The search covers 17 crystals that contain indium and seeks a Debye temperature of 375 K, within 10 K, using CHGNet 0.3.0 in the chgnet package for one candidate after another. Each candidate comes with a known mean atomic mass, given below.

| candidate | structure | mean atomic mass (u) |
|---|---|---|
| InAlN2 | Pmn2_1 | 42.5 |
| AlGaIn2N4 | Pm | 47.8 |
| MnIn2F4 | I4/mmm | 51.5 |
| In2MoO6 | P4_2/mnm | 46.8 |
| GdIn3 | Cu3Au type | 125.4 |
| GaInN2 | Pmn2_1 | 53.1 |
| MnIn2FeO6 | P-6m2 | 43.6 |
| Ga3InAs4 | P-43m | 78.0 |
| InCuTe2 | I-42d | 108.4 |
| ScInO3 | R3c | 41.6 |
| InP | wurtzite | 72.9 |
| InAlN2 | P3m1 | 42.5 |
| NbIn2SbO8 | P2 | 47.7 |
| GaInN2 | P3m1 | 53.1 |
| InN | rock salt | 64.4 |
| InP | zinc blende | 72.9 |
| Mn2InBiO6 | R3 | 53.0 |

Among crystals that contain indium, a higher mean atomic mass mostly goes with a lower Debye temperature, according to earlier results. The search uses this to choose candidates. A calculation for InP (zinc blende), the first candidate, gives a Debye temperature of 209 K. The value is too low, so MnIn2FeO6, with a lower mean atomic mass of 43.6 u, comes next and gives 419 K. The last two results, joined by a straight line, point to a mean atomic mass of about 49.7 u. MnIn2F4 (51.5 u) lies nearest and gives 176 K. A straight line through the last two results puts the target at a mean atomic mass of about 45.0 u. Among the remaining candidates, In2MoO6 comes nearest (46.8 u) and gives 376 K. The search ends here, after four runs, with this crystal as the answer.